## Tuning the maximum zone-centre phonon frequency without LO shift of SiC (R3m) by strain along [1-100] under uniaxial stress

The aim here is to find the strain along [1-100] under uniaxial stress at which SiC (R3m) has a maximum zone-centre phonon frequency without LO shift of 992 cm⁻¹, to within 1 cm⁻¹. The runs were done with HSE06 in the unnamed plane-wave code. Calculations are available only at the following settings: -3, -1.5, 0, +1.5 and +3 %.

The first run, at 0 %, gives 979 cm⁻¹. The value is below the target. With only one point the direction is not yet known, so we tried +1.5 % next and got 973 cm⁻¹. A straight line through the last two runs reaches the target at about -3.2 %. The nearest available setting is -3 %, which gives 992 cm⁻¹. The search is finished: the result lies within the tolerance, reached in three runs.